Which of 11 point defects in crystals that contain aluminium has a maximum gap near the Fermi level of 1.431 eV, within 0.100 eV? Candidates are calculated one at a time with PBE using the unnamed code. Each candidate has a known distance to the site's neighbours from previous calculations. The table shows these values.

```
candidate    crystal structure                      defect  mean distance to neighbours (Å)
Sc2AlGaO6                   R3  Zr-doped, cell of 40 atoms                           2.1339
AlGa4In3P8                  Pm  Zn-doped, cell of 32 atoms                           2.3967
ScAlIn2N4                P-42m                    6.25% Cd                           2.2466
AlGa4P5                   Imm2                       20% C                           2.0568
Al2S3                       Cc   N-doped, cell of 30 atoms                           1.8020
Y2ScAlN4                  R-3m  Si-doped, cell of 32 atoms                           2.5425
LaYAl2O6                   R32  Sn-doped, cell of 40 atoms                           2.1646
AlInP2                    P3m1  Sn-doped, cell of 32 atoms                           2.6191
YSc2Al2InN6                 P1                     5.56% C                           2.1602
Al2GaInO6                   R3                      25% Si                           1.8505
Al2InN3                 Cmc2_1   P-doped, cell of 36 atoms                           2.2388
```

Earlier results for point defects in crystals that contain aluminium show a trend. Those with a larger distance to the site's neighbours mostly have a smaller maximum gap near the Fermi level. This trend guides the choice of candidates.

The search starts with ScAlIn2N4 with 6.25% Cd. The result is 1.089 eV. The value falls short of the target. The search moves to a smaller distance to the site's neighbours. Sn-doped LaYAl2O6 has 2.1646 Å and gives 3.040 eV. A straight line through the last two results puts the target at a distance to the site's neighbours of about 2.2322 Å. Of the crystals left, P-doped Al2InN3 comes nearest, with 2.2388 Å. It gives 1.478 eV. This crystal meets the target. No further candidates were checked.